Matching a desired band gap within crystals that contain magnesium

We search 13 crystals that contain magnesium for a band gap of 3.5 eV within 0.2 eV. The band gap of each candidate is calculated separately with G0W0@PBE in VASP 6.6.1. Structure relaxation had been done separately with LDA.

The mean atomic mass of each candidate is already known and is listed below.

| candidate | structure | mean atomic mass (u) |
|---|---|---|
| Mg2ZnO3 | P-3m1 | 27.0 |
| MgZnO2 | R-3m | 30.4 |
| Mg2SiSnN4 | I-4 | 31.4 |
| MgZnGe2O6 | R3 | 33.1 |
| MgGeN2 | R3m | 31.2 |
| MgZnSi2O6 | R3 | 24.2 |
| Mg2HfPbO6 | Amm2 | 53.0 |
| MgO | rock salt | 20.2 |
| MgSnO3 | R-3 | 38.2 |
| MgZnO2 | P-4m2 | 30.4 |
| MgO | Pm-3n | 20.2 |
| MgO | zinc blende | 20.2 |
| MgZn2CdO4 | P4/mmm | 41.4 |

Among crystals that contain magnesium, a higher mean atomic mass mostly goes with a smaller band gap. This is known from earlier results. We use it to choose the next candidate. The first candidate is MgO (zinc blende), with a band gap of 6.0 eV. Since the value is too high, Mg2SiSnN4 is taken next for its higher mean atomic mass of 31.4 u. The result is 3.6 eV. This value is within the tolerance. The search ends with this crystal, after two runs.